Using PET-OMat-S in UPET, we calculate the substitution energy of 14 mercury-doped crystals one at a time until one lies within 0.200 eV of 3.907 eV. Known values of the change in volume per atom from earlier calculations are given for all candidates in the table below.

```
candidate   crystal structure                      defect  change in volume (%)
CdTe              zinc blende  Hg-doped, cell of 32 atoms                  0.10
Al2GaInSb4                 Pm  Hg-doped, cell of 32 atoms                  0.79
MgAl2O4                   R3m  Hg-doped, cell of 28 atoms                  5.82
TaAlCo2               Heusler  Hg-doped, cell of 32 atoms                  1.26
TaNbAl6                P4/mmm  Hg-doped, cell of 32 atoms                  1.46
Ag2O                CdI2 type  Hg-doped, cell of 27 atoms                  1.09
CdSiAs2                 I-42d  Hg-doped, cell of 40 atoms                  0.08
Li4AgCl5                 R-3m  Hg-doped, cell of 30 atoms                  4.58
AuPd                     R-3m  Hg-doped, cell of 32 atoms                  0.55
Sc3InN4                I4/mmm  Hg-doped, cell of 32 atoms                  0.83
In7Au4Sn                P-43m  Hg-doped, cell of 24 atoms                  0.79
AlGa2As2P               I-4m2  Hg-doped, cell of 30 atoms                  1.48
Zn2Al5                   C2/m  Hg-doped, cell of 35 atoms                  1.66
AuPt                  WC type  Hg-doped, cell of 36 atoms                  0.41
```

The search is guided by earlier results for mercury-doped crystals: where the change in volume per atom is larger, the substitution energy is mostly higher too.

First we calculate Hg-doped Zn2Al5: the substitution energy is 0.469 eV. The value is too low. Hg-doped Li4AgCl5, with a larger change in volume per atom of 4.58 %, comes next and gives 3.782 eV. This is the crystal the search was looking for.